How to tune the volume per atom of TiAl (P4/mmm) through the biaxial strain in the (100) plane

For TiAl (P4/mmm), we want to find the biaxial strain in the (100) plane at which the volume per atom comes to 16.246 Å³, within 0.050 Å³. We answer this with calculations using PBEsol in VASP. Only the following settings are open to us for calculations: -2.4, -1.2, 0, +1.2 and +2.4 %. Any answer must come from one of these.

To start, we run the calculation at 0 %. It gives 15.765 Å³. The value so far is too low. We know that stretching a crystal usually gives it more volume, so the next setting should lie on the side this points to. We try +2.4 %, which gives 16.269 Å³. Because this is within the tolerance, the search is finished after two runs.